The study seeks the biaxial strain in the (001) plane at which Na3IO (Pm-3m) has a band gap of 3.412 eV, within 0.010 eV. We run HSE06@PBE in GPAW to find it. We take the crystal structures as relaxed with PBE and do not relax them again. Runs are available at -2.4, -1.2, 0, +1.2 and +2.4 % and at no other setting.

The search begins at +2.4 %, which gives 3.336 eV. Because the first run sits at an extreme setting and falls short of the target, every remaining candidate lies on one side of it. The next run uses 0 % and yields 3.479 eV. From the last two runs, a linear estimate puts the target at about +1.1 %. The run at +1.2 %, the nearest available setting, returns 3.409 eV. With this the search reaches 3.412 eV within the tolerance and stops.